**Which biaxial strain in the (001) plane gives the wanted minimum optical phonon frequency for Ba2CuHgO4 (P4/mmm)**

Target: a minimum optical phonon frequency of 62.20 cm⁻¹ for Ba2CuHgO4 (P4/mmm), within 0.50 cm⁻¹. I vary the biaxial strain in the (001) plane and calculate with LDA, using the unnamed code. I have no settings other than -3, -1.5, 0, +1.5 and +3 % to work with.

I begin with -1.5 % and get 64.07 cm⁻¹.

The value is too high, and one run gives no direction. Second run at -3 %: 66.17 cm⁻¹.

A straight line through the last two runs reaches the target at about -0.2 %. The nearest setting available is 0 %, which gives 62.11 cm⁻¹.

This result is within the tolerance, so no further runs are needed.